Searching crystals that contain magnesium for a wanted formation energy

Goal: a formation energy of -1.497 eV/atom, within 0.100 eV/atom, among 14 crystals that contain magnesium. Method: HSE06 in VASP 6.6.1, applied to one candidate after another.

The following table lists the volume per atom of the candidates. All values come from earlier calculations.

| candidate | structure | volume per atom (Å³) |
|---|---|---|
| CaMg2S3 | P-3m1 | 19.3 |
| Mg5TeS4 | I4/m | 19.2 |
| MgSn2S3 | Immm | 22.5 |
| Mg2GaAuS4 | I-42m | 21.9 |
| NaMg2AlSe4 | I-42m | 26.4 |
| MgS | NiAs type | 17.5 |
| MgGeBi2 | I-42d | 34.2 |
| CaMg2AsP | P3m1 | 22.4 |
| MgAlGaO4 | Imma | 9.9 |
| Mg5CdO6 | P-6m2 | 12.0 |
| MgGaInTe4 | I-4 | 34.0 |
| MgSnBiP | I2_12_12_1 | 30.2 |
| La2MgGeO6 | R-3 | 11.7 |
| MgHgS2 | I-42d | 24.2 |

The trend holds within crystals that contain magnesium. Earlier results link a larger volume per atom to a higher formation energy in most cases. So the volume per atom guides the choice. The search begins with NaMg2AlSe4, which gives -1.290 eV/atom. Too high. The next choice is MgHgS2, whose volume per atom is smaller, at 24.2 Å³. Its result is -0.878 eV/atom. The result for MgHgS2 moved away from the target, against the rule of thumb. So the volume per atom is not all that counts. The search continues. We are above the target. We pick a crystal with a smaller volume per atom. That is Mg5TeS4, with 19.2 Å³, and it gives -1.383 eV/atom. Drawing a straight line through the last two results gives about 18.1 Å³ for the volume per atom. Of those left, MgS (17.5 Å³) is nearest: -1.541 eV/atom. The target was -1.497 eV/atom. This crystal meets it, so the search stops here.